# A search among crystals that contain silicon for a given band gap

To find a crystal among 8 crystals that contain silicon whose band gap equals 3.5 eV within 0.1 eV, we calculated the band gap candidate by candidate using RPBE in GPAW 26.7.0. The structures entering the calculations were taken from an earlier relaxation with PBE. For all candidates, the mean atomic mass is available in advance and is summarized below.

\begin{tabular}{lrr}
\hline
candidate & structure & mean atomic mass (u) \\
\hline
Ni4Si3Ge & Pm & 49 \\
NbSiC2 & P3m1 & 36 \\
Si5GeSnC5 & R3 & 33 \\
Pt3SiGe & Cmcm & 137 \\
SiGeSn2O8 & Pm & 39 \\
Sr3SiSe & P3m1 & 74 \\
Ni2Pt2Si3Ge & Pm & 83 \\
TiSi2SnO8 & P3 & 29 \\
\hline
\end{tabular}

The choice of candidates was guided by earlier results for crystals that contain silicon, in which a higher mean atomic mass mostly goes together with a smaller band gap.

The first candidate, Pt3SiGe, gives a band gap of 0.0 eV. The value falls short of the target, and we therefore selected Si5GeSnC5, whose mean atomic mass of 33 u is lower. Its calculation gives 1.6 eV. This is below the target, so we turned to a crystal with a lower mean atomic mass, namely TiSi2SnO8 (29 u), which gives 3.5 eV. This candidate is accordingly the crystal in question, which brought the search to an end.